Which of 12 crystals of three elements comes to an elastic constant C11 of 156.2 GPa, within 5.0 GPa, was determined through successive PBEsol+D3 calculations in GPAW 26.7.0, one candidate per run.

The candidates and their mean nearest-neighbour distance, as known from earlier calculations, are set out below.

```
candidate,mean nearest-neighbour distance (Å)
CsNa2P (Heusler),3.2350
CsCdBr3 (cubic perovskite),2.9515
CsGeBr3 (cubic perovskite),2.9467
Al3AsP2 (P3m1),2.3732
Ga3AsP2 (P3m1),2.3751
CsNa2Sb (Heusler),3.4299
GeSeS (P3m1),2.4633
In2BiAs (P-4m2),2.7055
Mg3ZnSe4 (P-43m),2.4781
SiGeC6 (P-4m2),1.6962
CsNa2As (Heusler),3.3015
CsNa2Bi (Heusler),3.4887
```

In earlier results for crystals of three elements, the elastic constant C11 mostly falls as the mean nearest-neighbour distance rises, and this relation guided which candidate came next.

Starting with GeSeS, the calculation gives an elastic constant C11 of 131.4 GPa.

The result lies below the target, and the search moves to a smaller mean nearest-neighbour distance. For Ga3AsP2 (2.3751 Å) the calculation yields 156.2 GPa.

Its result meets the target of 156.2 GPa within the tolerance, which identifies it as the crystal sought.